The question is which of 10 crystals of two elements reaches a density of 3.24 g/cm³, to within 0.10 g/cm³. Each candidate is calculated in turn using r2SCAN in the unnamed plane-wave code. The mean atomic mass is already known for each candidate and is listed in the table below.

\begin{tabular}{lr}
\hline
candidate & mean atomic mass (u) \\
\hline
Si3Sn (R3m) & 50.7 \\
WGe (rock salt) & 128.2 \\
CrF6 (R-3) & 23.7 \\
CsI (NiAs type) & 129.9 \\
TeS2 (Pnnm) & 63.9 \\
Sn3P2 (P-3m1) & 83.6 \\
TiB (zinc blende) & 29.3 \\
Ti3In (Cu3Au type) & 64.6 \\
AlN (CsCl type) & 20.5 \\
GaP (zinc blende) & 50.3 \\
\hline
\end{tabular}

Earlier results for crystals of two elements show that those with a higher mean atomic mass mostly have a higher density. This was used to guide the choice of the next candidate. For the first candidate, Si3Sn, the result is 3.58 g/cm³. Because this is too high, we move to a lower mean atomic mass and calculate GaP, whose mean atomic mass is 50.3 u. This gives 4.13 g/cm³. Contrary to the rule of thumb, the result for GaP is further from the target. This means the mean atomic mass is not all that counts, and another candidate is needed. Since the value is too high, the next candidate is TiB, with a lower mean atomic mass of 29.3 u. Its result is 3.21 g/cm³. The result matches the target of 3.24 g/cm³ within the tolerance, so this crystal is the one sought.